Mean nearest-neighbour distance of Sc3InN4 (C2/m) as a function of biaxial strain in the (100) plane

The aim is to find the biaxial strain in the (100) plane at which the mean nearest-neighbour distance of Sc3InN4 (C2/m) reaches 2.2355 Å, within 0.0010 Å. This is determined by calculations with PBE in VASP. Runs can be carried out at -0.8, 0, +0.8 and +1.6 % only.

The search begins at +0.8 %, where the result is 2.2518 Å.

The present value is too high. As stretching a crystal usually moves its atoms apart, the appropriate next setting is -0.8 %. The calculation at this setting gives 2.2352 Å. The result matches the target within the tolerance, and the workflow stops after two runs.